Using PET-OMAD-S in UPET 0.3.1, we determined the pressure required for the volume per atom of BaLiAs (P-6m2) to equal 25.48 Å³ within 0.06 Å³. Runs are available at 0, 0.5, 1 and 1.5 GPa and at no other settings.

The search started at 0 GPa, where the value obtained was 26.31 Å³. The next setting, 1 GPa, was selected on physical grounds: the value so far was too high, and pressure lowers the volume per atom. This run gave 25.61 Å³. As the shift was in the right sense but too small, the search continued to 1.5 GPa, where the value was 25.29 Å³. No setting met the tolerance. The target of 25.48 Å³ lies between the results for 1 GPa and 1.5 GPa, which are neighbouring settings, but neither result is close enough. The nearer of the two is 1 GPa, with 25.61 Å³, and linear interpolation between them places the target at about 1.20 GPa.